For Li2AuGe (F-43m), the pressure is varied until the mean nearest-neighbour distance equals 2.6327 Å within 0.0030 Å. All runs use r2SCAN in VASP 6.6.1. Runs are restricted to the settings 0, 1.5, 3 and 4.5 GPa.

At 4.5 GPa, the first result is 2.6241 Å.

So far the result is too low. It is known that pressure usually brings the atoms closer together. The next setting was therefore 3 GPa, which gave 2.6393 Å.

The results of 3 GPa and 4.5 GPa, two neighbouring settings, lie on either side of 2.6327 Å. Neither is within the tolerance, so no setting is found. The nearer result is that of 3 GPa, 2.6393 Å. Interpolating linearly gives an estimate of about 3.7 GPa.